### Searching films that contain germanium for a target density of states near the Fermi level

Among 11 films that contain germanium, we look for one with a density of states near the Fermi level of 0.47 states/eV per atom within 0.02 states/eV per atom, calculating the density of states near the Fermi level with PBE in CP2K for one candidate at a time. Previous calculations already determine the mean nearest-neighbour distance for every candidate, which the table summarises.

```
candidate        crystal structure                     film  mean nearest-neighbour distance (Å)
TaSiGe(0001)                P3_212                    4.4 Å                                2.547
AlMoGe(001)                      –   8 Å, Al at the surface                                2.653
PdIrGe(100)                 P4/nmm                    3.9 Å                                2.539
NiPdSiGe(010)               Pmc2_1                    5.9 Å                                2.376
NiPdGe2(100)                Pmn2_1                    7.1 Å                                2.408
NiPd2IrGe2(010)             P2_1/m                    5.7 Å                                2.452
CoPtSiGe(100)                 P2_1                    8.9 Å                                2.368
PtGe(001)                     Pnma                    9.3 Å                                2.519
WSiGe(110)                       –  12 Å, Ge at the surface                                2.564
TiGe2(001)                    Fddd                   10.9 Å                                2.646
NiGe(001)                     Pnma                    8.8 Å                                2.375
```

For films that contain germanium, earlier results link a larger mean nearest-neighbour distance to a mostly higher density of states near the Fermi level, and the search relies on this link. For the first candidate, TiGe2(001), the calculation yields 0.77 states/eV per atom. The value exceeds the target, so we move to PtGe(001), whose mean nearest-neighbour distance of 2.519 Å is smaller. It gives 0.46 states/eV per atom. With this value within the tolerance, the search has found its crystal after two runs.